One of 11 crystals of space group R3m is wanted whose band gap is 0.85 eV within 0.07 eV. The band gap comes from r2SCAN+rVV10 runs in VASP, one crystal per run. Structures were relaxed beforehand with PBEsol.

The table gives the known mean atomic mass of every candidate.

```
candidate,mean atomic mass (u)
Ga5As3P2,64
GaAlAs2,62
MoSiC2,37
Sc2AlIn2N5,42
GaAlP2,40
MnZnTe2,94
CoNi2Ru,69
RuSnAs2,92
InGaZnO4,45
In4Sb2AsP,101
Al4InSb2As3,69
```

The mean atomic mass serves as a guide here, since earlier results for crystals of space group R3m show that a higher mean atomic mass mostly comes with a smaller band gap.

We start with In4Sb2AsP and obtain 0.00 eV. Since that is too low, Al4InSb2As3, with a lower mean atomic mass of 69 u, is next. Result: 0.85 eV. This crystal is the one sought, and the search ends here.